Locating the pressure that yields a desired minimum direct gap for Sr2SnO4 (I4/mmm)

At which pressure does the minimum direct gap of Sr2SnO4 (I4/mmm) reach 3.20 eV, within 0.03 eV? We answer this with PBEsol calculations in the unnamed plane-wave code. Runs can be carried out only at -2, -1, 0, 3, 7, 15, 30, 50, 75 and 100 GPa, with no intermediate settings.

Starting from 0 GPa, the calculation gives 3.25 eV. With the result above the target and only one point available, a run at 30 GPa tests the direction. It returns 4.91 eV.

Drawing a straight line through the last two results points to about -0.9 GPa. The run at -1 GPa, closest to this, gives 3.18 eV. This lies within the tolerance, and the search ends after three runs.